**Finding the strain along [010] under uniaxial stress that gives Si5Ge6Sn (Pmm2) a set volume per atom**

Which strain along [010] under uniaxial stress gives Si5Ge6Sn (Pmm2) a volume per atom of 21.65 Å³, within 0.02 Å³? Each run is an LDA calculation in CP2K. Only the settings -1.5, -0.75, 0, +0.75 and +1.5 % are open for runs.

Run 1 at 0 % yields 21.55 Å³.

Current value: too low. It is known that stretching a crystal usually gives it more volume. This points to +0.75 % as the next setting, and it gives 21.65 Å³.

This meets the target within the tolerance, and no further runs are needed.